One at a time, candidates from 13 crystals that contain carbon are calculated with PET-OMat-S in UPET until one shows an elastic constant C13 of 114.97 GPa, within 4.00 GPa.

The volume per atom of every candidate is known from previous calculations and is collected in the following table.

```
candidate           volume per atom (Å³)
NbRuCN (R3m)                      10.922
NbVCN (P3m1)                      10.206
Sc2CS (P3m1)                      20.127
HfCrAlC (P6_3mc)                  13.886
VSiC2 (R3m)                       11.074
Ta2Nb2CN3 (P4/mmm)                11.022
HfCr4C5 (R-3m)                     9.250
GeSnC14 (P-42m)                    7.646
Ta2W3CN4 (P-6m2)                  10.716
Zr2PC (P-3m1)                     15.662
Sc5C3N (P6_3mc)                   15.660
TaNbMoC2 (R3m)                    12.548
MgHfOs2C4 (P4mm)                  12.178
```

Since earlier results for crystals that contain carbon mostly pair a larger volume per atom with a lower elastic constant C13, the candidates are chosen accordingly.

Sc5C3N is taken first, with a result of 83.16 GPa.

This is too low, so a crystal with a smaller volume per atom comes next: HfCrAlC, with a volume per atom of 13.886 Å³. It gives 84.12 GPa.

To raise the value, a crystal with a smaller volume per atom is needed. VSiC2, with 11.074 Å³, gives 110.52 GPa.

A straight line through the last two results suggests a volume per atom near 10.600 Å³. Ta2W3CN4, at 10.716 Å³, is the nearest remaining candidate and yields 222.18 GPa.

This is too high, so a crystal with a larger volume per atom comes next: Ta2Nb2CN3, with a volume per atom of 11.022 Å³. It gives 146.70 GPa.

After five runs, the search closes without a crystal of the required kind. The rule applied throughout, together with the values obtained, points to a volume per atom between 11.022 Å³ and 11.074 Å³, yet no remaining candidate lies in that range. Of the computed crystals, VSiC2 comes nearest, with 110.52 GPa.